This search asks which strain along [110] under uniaxial stress gives AlAs (zinc blende) a uniaxial stress of -1.5 GPa, with a tolerance of 0.3 GPa. The answer comes from a series of calculations with LDA in GPAW 26.7.0. Only -3, -1.5, +1.5 and +3 % are available as settings for the runs, and any answer must be chosen from among them.

We begin with a first run at +1.5 %, which gives 1.6 GPa. Because the current value is too high, we need to push it the other way. Here a basic physical fact helps: more stretching needs more tensile stress. Following it, we choose -3 % and obtain -3.5 GPa.

A straight line through the last two runs reaches the target at about -1.2 %. The nearest setting available is -1.5 %, and it gives -1.7 GPa. This is close enough to -1.5 GPa to count as a match, so no further runs are needed. In total we made three runs.